# Matching a target volume per atom within a set of crystals of space group P6/mmm

We search 15 crystals of space group P6/mmm for a crystal with a volume per atom of 32.2 Å³, accepting deviations up to 0.4 Å³. Each candidate is calculated separately with WC in SIESTA. Already available for every candidate is the mean atomic mass, listed in the following table.

| candidate | mean atomic mass (u) |
|---|---|
| TiB2 | 23.16 |
| YZn5 | 69.30 |
| MgB2 | 15.31 |
| LuB2 | 65.53 |
| ZrP2 | 51.06 |
| Li2Zn | 26.42 |
| ZrB2 | 37.61 |
| TiNbB4 | 30.67 |
| Li4CuAsF3 | 24.80 |
| LaCu2 | 88.67 |
| SrPd5 | 103.29 |
| MgCu2 | 50.47 |
| LiC6 | 11.29 |
| YB2 | 36.84 |
| WSe3 | 105.19 |

Since earlier results for crystals of space group P6/mmm show a larger volume per atom mostly accompanying a higher mean atomic mass, this relation serves as a guide in the search.

The search starts with ZrB2, whose volume per atom is calculated to be 10.1 Å³.

The result is below the target, so we continue with WSe3, a candidate with a higher mean atomic mass (105.19 u), and obtain 32.1 Å³.

Since the value falls inside the tolerance, the search ends here with this crystal as the one sought.